**Searching gallium vacancies for a target defect formation energy**

Using PBE in VASP 6.6.1, I calculate the defect formation energy of 10 gallium vacancies one at a time until one gives 2.096 eV within 0.200 eV. I list below the outward shift of the neighbours of each candidate, as known from earlier calculations.

```
candidate   crystal structure                                                                defect  mean outward shift of neighbours (Å)
Ga3InO6                    Cm                            Ga vacancy (site 3 of 3), cell of 29 atoms                                 0.130
Al2Ga3AsP4               Imm2                   Ga vacancy (next to 1 As and 3 P), cell of 29 atoms                                -0.159
GaIn2As2P                  Cm                           Ga vacancy (next to 4 As), cell of 23 atoms                                -0.160
GaIn2Sb3                 P3m1                                          Ga vacancy, cell of 23 atoms                                -0.308
AlGa3O6                    R3                            Ga vacancy (site 1 of 3), cell of 39 atoms                                 0.174
GaF3                     R-3c                                          Ga vacancy, cell of 31 atoms                                -0.009
YScGaN3                  P3m1  Ga vacancy, −3% biaxial strain in the (0001) plane, cell of 23 atoms                                 0.117
GaInN2                   P3m1  Ga vacancy, −1% biaxial strain in the (0001) plane, cell of 35 atoms                                 0.325
LaGa2BiO6                  R3                            Ga vacancy (site 2 of 2), cell of 29 atoms                                 0.199
Al2GaN3                    Cm                            Ga vacancy (site 1 of 2), cell of 35 atoms                                 0.163
```

I chose candidates with this in mind: among gallium vacancies, earlier results show that the defect formation energy is mostly higher where the outward shift of the neighbours is larger.

I start with the Ga vacancy in Ga3InO6, whose defect formation energy comes out at 9.205 eV.

Since the value is above the target, I choose the Ga vacancy in GaIn2Sb3, whose outward shift of the neighbours is smaller at -0.308 Å. Its result is 2.097 eV.

This is the crystal I was looking for.